# Search among crystals of space group P3m1 that contain arsenic for a target mean nearest-neighbour distance

Sought: a crystal among 14 crystals of space group P3m1 that contain arsenic whose mean nearest-neighbour distance is 2.5840 Å, within 0.0200 Å. The mean nearest-neighbour distance is obtained with PBEsol in VASP, for one candidate at a time.

Known values of the mean atomic mass for the candidates are given in the following table.

```
candidate    mean atomic mass (u)
Al4In2AsP5                     47
Li2Ga2InAs                     57
Hg2AsI                        151
MgGeAsN                        46
Al2GaAsP2                      43
AlInAsP                        62
FeMoAsP                        64
GaIn5As3P3                     80
Al2GaBAs4                      54
Al3Bi2As                       96
In2SbAs                       107
Ga2InSbAs2                     88
Ga2In2BiAs3                   100
AlGa2BAs4                      60
```

Among crystals of space group P3m1 that contain arsenic, a higher mean atomic mass has mostly been found together with a larger mean nearest-neighbour distance in earlier results, and the selection was guided accordingly. First, AlGa2BAs4 is calculated, giving a mean nearest-neighbour distance of 2.3102 Å. With the result too low, Ga2In2BiAs3 is taken next, as its mean atomic mass of 100 u is higher. It gives 2.5817 Å. The target 2.5840 Å is thereby met, so this crystal was taken as the one looked for.